**Matching a target volume per atom among crystals of space group P-1**

The question was which of 12 crystals of space group P-1 had a volume per atom of 18.58 Å³, within 0.30 Å³. The volume per atom was calculated for one candidate at a time with PBE+U in VASP. For all candidates, the mean atomic mass was known beforehand:

```
candidate	mean atomic mass (u)
Rb2LaV2O7	43.64
Na2CoC2O6	20.45
Sr2Fe7F18	33.63
MnCd2B2O6	36.12
VAgAs2O7	38.24
K2Fe3Ge5O14	34.70
Rb4NiSi2O7	40.62
KMnTl2F6	61.68
GdMoBrO4	56.73
ScNbVO6	31.64
BaMnP2O7	33.29
BaV3CoO10	33.94
```

The choice of candidates followed earlier results for crystals of space group P-1, in which a higher mean atomic mass mostly came with a larger volume per atom.

The calculation for ScNbVO6, the starting candidate, gave 11.13 Å³. A candidate with a higher mean atomic mass was needed because the result was too low. KMnTl2F6, with 61.68 u, gave 18.68 Å³. The search ended here, since this was the crystal that had been sought.